## Screening crystals that contain antimony for a chosen volume per atom

Among 12 crystals that contain antimony, we seek one whose volume per atom is 27.3 Å³, to within 0.7 Å³. Each candidate is calculated in turn with PBE+D3, using CP2K.

The mean atomic mass of each candidate is already known and is listed below.

| candidate | mean atomic mass (u) |
|---|---|
| Bi3SbTe3SeS2 (Cm) | 127 |
| InB3Sb2P2 (Pm) | 57 |
| Ca4B3SbO10 (Cm) | 26 |
| GaSb (zinc blende) | 96 |
| Zn4B3SbO10 (Cm) | 32 |
| Li3Sb (Fm-3m) | 36 |
| LiAgSnSbAs (Pmm2) | 86 |
| In2BSb3 (Imm2) | 101 |
| BiSbS3 (R3m) | 85 |
| BSb (zinc blende) | 66 |
| Al3Ga3Sb4As2 (Pc) | 77 |
| BaCa2Sb2 (Cmc2_1) | 92 |

Earlier results for crystals that contain antimony show that those with a higher mean atomic mass mostly have a larger volume per atom as well. This guides the choice of the next candidate.

The search starts at BaCa2Sb2, whose calculated volume per atom is 36.4 Å³.

The value lies above the target, which points to a crystal with a lower mean atomic mass. For InB3Sb2P2, with 57 u, the result is 17.8 Å³.

Assuming a straight-line relation between the last two results, we arrive at a mean atomic mass of about 75 u. Taking Al3Ga3Sb4As2, at 77 u the nearest remaining, we find 27.7 Å³.

This meets the requirement, and the search is complete after three runs.